Which share of Ge replaced by Si gives SrGaGeH (P3m1) the wanted volume per atom

Which share of Ge replaced by Si puts the volume per atom of SrGaGeH (P3m1) at 17.69 Å³, allowing 0.02 Å³ either way? Runs with LDA in Quantum ESPRESSO provide the answer. Runs were possible at a fixed set of values, namely 0, 33.3, 66.7 and 100 %.

At 0 %, the first calculation yields 17.80 Å³. The first run sat at one end of the range of settings, and its result came out too high. That leaves settings on one side only. The next run, at 33.3 %, gives 17.70 Å³. This result is close enough to the target of 17.69 Å³. The search is over after two runs.